Out of 8 crystals of space group Pmc2_1 that contain germanium, one with a density of states near the Fermi level of 0.27 states/eV per atom is sought, within 0.01 states/eV per atom. Each candidate is calculated in turn with LDA in VASP.

The known mean atomic masses of the candidates are listed below.

| candidate | mean atomic mass (u) |
|---|---|
| NiPtGe2 | 99.76 |
| Ni2SiGe | 54.53 |
| CoNiSiGe | 54.59 |
| Pt2SiGe | 122.72 |
| NiIrGe2 | 99.04 |
| NiPdSiGe | 66.46 |
| NiIrSiGe | 87.91 |
| CoNiGe2 | 65.72 |

Among crystals of space group Pmc2_1 that contain germanium, a higher mean atomic mass mostly goes with a lower density of states near the Fermi level, according to earlier results. The search uses this as a guide. First comes Pt2SiGe, with a density of states near the Fermi level of 0.23 states/eV per atom. Too low. The search moves to a lower mean atomic mass and takes NiIrGe2 (99.04 u). Its result is 0.31 states/eV per atom. Too high. The search moves to a higher mean atomic mass and takes NiPtGe2 (99.76 u). Its result is 0.27 states/eV per atom. That matches the target of 0.27 states/eV per atom, so this is the crystal sought. The search stops here.